The task is to find, among 9 crystals of four elements, a crystal whose band gap is 3.5 eV within 0.1 eV. Each candidate is calculated in turn with revPBE, using ABINIT 10.8.3. The crystal structures had been relaxed with PBEsol before these calculations.

The table below lists the mean atomic mass of every candidate, known beforehand.

| candidate | structure | mean atomic mass (u) |
|---|---|---|
| V12CdHgGe2 | Fm-3 | 66.85 |
| K2TaNbO6 | P4/mmm | 44.80 |
| Al3Ga3In2N8 | Pm | 39.49 |
| ZrTiGe2O6 | I4mm | 38.03 |
| Sr2TiSnO6 | I4/m | 43.78 |
| Sr2ZrTiO6 | I4/m | 41.03 |
| Ba2ZrTiO6 | P4mm | 50.97 |
| Al3Ga2BN6 | P31m | 26.27 |
| Sc2Al3Ga3N8 | Pm | 30.76 |

Earlier results hold a useful trend for crystals of four elements. Their band gaps mostly fall as their mean atomic masses rise, so a higher mean atomic mass points to a smaller band gap, and this guides the choice. The calculation for ZrTiGe2O6, the first candidate, gives 1.7 eV. This is too low, so the next candidate has a lower mean atomic mass: Al3Ga2BN6, at 26.27 u. It gives 3.4 eV. Its value matches the target of 3.5 eV within the tolerance, so this is the crystal we were looking for.